**Biaxial strain in the (010) plane required for a target band gap in GaInO3 (Cm)**

The biaxial strain in the (010) plane at which the band gap of GaInO3 (Cm) reaches 3.224 eV, within 0.006 eV, is sought by calculations with HSE06+D4 in the unnamed plane-wave code. Before these calculations, the structures were relaxed with PBEsol. No settings other than -2.4, -1.6, -0.8 and 0 % can be used for runs.

A value of 3.078 eV results from the initial run at 0 %. The first run was made at one end of the available settings, and its value was too low. Only settings on one side remain, so -0.8 % was run next. It gave 3.158 eV. From a straight line through the two most recent results, the target is expected near -1.46 %. At -1.6 %, the closest available setting, 3.220 eV is obtained. This is within the tolerance, and the search ends after three runs.